At which biaxial strain in the (0001) plane does BaCu4As2 (R-3m) reach a density of 7.53 g/cm³, within 0.02 g/cm³? We settle this with PBEsol calculations done in VASP. The setup allows runs at -1.6, -0.8, 0, +0.8 and +1.6 % only, and nothing in between.

The search begins at -0.8 %, with a result of 7.46 g/cm³.

Our current value was too low. Physics helps here: stretching a crystal usually lowers its density. That fixes the side of the next setting, -1.6 %, and the run there gave 7.54 g/cm³.

The value is within the tolerance, and we stopped the search at this point, after two runs in total.